**Target volume per atom of ReWSe2S2 (P-6m2): scan over pressure**

We searched for the pressure that brought the volume per atom of ReWSe2S2 (P-6m2) to 17.7 Å³, within 0.1 Å³, using LDA calculations in SIESTA. Calculations were possible only at 0, 2, 4 and 6 GPa, so the search was restricted to these settings.

A first run was made at 0 GPa. It gave 18.4 Å³. So far the value had been too high. It is established that pressure lowers the volume per atom, so 2 GPa was chosen for the next run, and it gave 17.8 Å³. That result was close enough to 17.7 Å³, so the search stopped after two runs.